Search among crystals that contain oxygen for a specified density

The question is which of 13 crystals that contain oxygen has a density of 8.6 g/cm³, within 0.2 g/cm³. Candidates were calculated one after another with PET-OMat-S+D3(BJ) using UPET.

The following table gives the known mean atomic mass of every candidate.

\begin{tabular}{lr}
\hline
candidate & mean atomic mass (u) \\
\hline
RbClO4 (F-43m) & 30.82 \\
LaClO (P4/nmm) & 63.45 \\
Cu2O (Pn-3m) & 47.70 \\
ZnPbO3 (R-3) & 64.12 \\
BaTi2O5 (C2) & 39.13 \\
Tl2O (R-3m) & 141.59 \\
TiO2 (C2/m) & 26.62 \\
ScAlO3 (C2/m) & 23.99 \\
Y2O3 (P6/mmm) & 45.16 \\
AlGaO3 (C2/m) & 28.94 \\
VPO5 (C2/m) & 23.13 \\
HfSn3O8 (C2/m) & 55.22 \\
HfTiO4 (Pmma) & 48.39 \\
\hline
\end{tabular}

Among crystals that contain oxygen, a higher mean atomic mass has been found in earlier results to go mostly with a higher density, and the choice of candidates was guided accordingly.

The first candidate is RbClO4, whose density was calculated as 2.7 g/cm³. Too low a result led to the choice of a crystal with a higher mean atomic mass, namely Tl2O (141.59 u), which yielded 10.2 g/cm³. This result is too high, so a candidate with a lower mean atomic mass was taken next: ZnPbO3, with a mean atomic mass of 64.12 u. It gave 8.5 g/cm³. With 8.5 g/cm³, ZnPbO3 lies within the tolerance of the target. The search required three runs.